### Choice of share of Si replaced by Ge for a target density of states near the Fermi level of WSi2 (I4/mmm)

The density of states near the Fermi level of WSi2 (I4/mmm) should reach 0.257 states/eV per atom, within 0.006 states/eV per atom. The share of Si replaced by Ge needed for this is found by vdW-DF3-opt1 calculations in Quantum ESPRESSO 7.5. Results can be obtained for 0, 12.5, 62.5, 87.5 and 100 %, but not for intermediate or other settings.

The run at 12.5 % comes first and gives 0.148 states/eV per atom. Since the value is too low and one point gives no direction, 0 % is tried next, giving 0.131 states/eV per atom. A straight line through the last two runs reaches the target at about 93 %. The nearest available setting, 87.5 %, gives 0.258 states/eV per atom. This lies within the tolerance, and the search is complete.